The density of Al5Ga3Sb8 (Cm) is to be brought to 4.58 g/cm³, within 0.03 g/cm³, by adjusting the share of Sb replaced by As. Each run is an r2SCAN calculation in VASP. Results can be obtained at 0, 12.5, 62.5, 75 and 100 % and at no other setting.

The search begins at 0 %, which gives 4.67 g/cm³.
At the extreme setting used first, the value was too high. This leaves only the settings on one side to be tried. The run at 12.5 % gives 4.64 g/cm³.
Further along in the same direction, at 75 %, the result is 4.42 g/cm³.
Since the results at 12.5 % and 75 % bracket the target, 62.5 %, which lies between the two, is tried next and gives 4.47 g/cm³.
No available setting meets the target. Settings 12.5 % and 62.5 % are adjacent and bracket 4.58 g/cm³, yet both miss it by more than the tolerance. The nearer result, 4.64 g/cm³, comes from 12.5 %, and a straight line between the two results crosses the target at roughly 30 %.